The share of Pt replaced by Pd at which PtSi2 (Pnnm) attains a given density

The task is to find the share of Pt replaced by Pd that brings the density of PtSi2 (Pnnm) to 6.32 g/cm³, within 0.20 g/cm³, with r2SCAN calculations in the unnamed plane-wave code. No settings other than 0, 25, 50, 75 and 100 % were accessible to the calculations.

The initial run at 0 % yields 8.71 g/cm³. The first run, at the extreme end of the available settings, gives a value above the target, so only the settings on one side remain. The next is 25 %, which gives 7.95 g/cm³. A straight line through the last two runs reaches the target at about 79 %. The nearest available setting, 75 %, gives 6.44 g/cm³. This falls within the tolerance, which concludes the search.